The goal is an effective hole mass of 0.416 mₑ, within 0.020 mₑ. The candidates are 9 crystals of space group Cm. We compute them one by one using SCAN in VASP. The structures were relaxed beforehand. That was done with r2SCAN.

The table below lists the band gap for each candidate. These values come from earlier calculations.

```
candidate    band gap (eV)
Si5SnC6                1.2
Al3BN4                 4.1
B6AsN5                 0.8
Mg7Te5SeS              2.7
YScAl4N6               1.8
AlGa5In2As8            0.3
Sc3Al3Ga2N8            1.9
Si2Ge3SnC6             1.4
Y2Sc3Al3N8             1.3
```

Among crystals of space group Cm, earlier results link the two properties. A larger band gap mostly comes with a larger effective hole mass. That guides the next choice.

1. We calculate AlGa5In2As8 first and get 0.071 mₑ.
2. The result is too low, so the next band gap should be larger. YScAl4N6 has 1.8 eV. It gives 0.501 mₑ.
3. The last two results define a straight line. That line reaches the target near a band gap of 1.5 eV. So we take Si2Ge3SnC6, at 1.4 eV, and get 0.412 mₑ.

That result falls inside the tolerance. The search ends here with this crystal, after three runs.